### Tuning the minimum direct gap of SiGe (Ama2) by thickness of a hydrogen-capped film with (010) faces

At which thickness of a hydrogen-capped film with (010) faces does the minimum direct gap of SiGe (Ama2) come to 1.0 eV, within 0.1 eV? We answer this with calculations using PBEsol in GPAW. The setup permits runs at 5.5, 11.1, 16.6 and 22.2 Å. No intermediate or further settings enter the calculation.

The first run, at 5.5 Å, gives 1.8 eV. The value from the first run is too high. That run used an extreme setting, so the search moves to the one side left open and tries 16.6 Å. The result is 0.7 eV.

The target lies between the results at 5.5 Å and 16.6 Å, so we run next at 11.1 Å, between them. It gives 1.0 eV. This is close enough to the target of 1.0 eV, and the protocol ends after three runs.